Matching a target formation energy within crystals that contain zinc

Target: a formation energy of −0.692 eV/atom, within 0.030 eV/atom. Candidates: 14 crystals that contain zinc. Each is calculated in turn with SOGGA in VASP. The table lists the known mean atomic mass of each candidate.

```
candidate           mean atomic mass (u)
ZnCuTe2 (P3m1)                        96
ZnTe (rock salt)                      96
Zr4Ti4ZnAg3 (I4mm)                    79
Zn3BeSeS3 (R3m)                       48
ZnTe (wurtzite)                       96
ZnCu2GeSe4 (I-42m)                    73
Zn2CdSeS2 (I-4m2)                     64
ZnTe (zinc blende)                    96
MgZn3SeS3 (R3m)                       49
Mg2Zn3TeSe4 (R3m)                     69
ZnTe (P6_422)                         96
ZnHg2PbTe4 (R3m)                     148
Cu2ZnSnSe4 (I-4)                      78
Zn3CdSeS3 (R3m)                       60
```

Among crystals that contain zinc, a higher mean atomic mass mostly goes with a higher formation energy. Earlier results show this. The search uses it as a guide.

The first calculation is for ZnTe (zinc blende). The result is −0.351 eV/atom. Too high. The next pick is Zn3CdSeS3, whose mean atomic mass is lower, at 60 u. It gives −0.673 eV/atom. The tolerance is met. This crystal is the result of the search.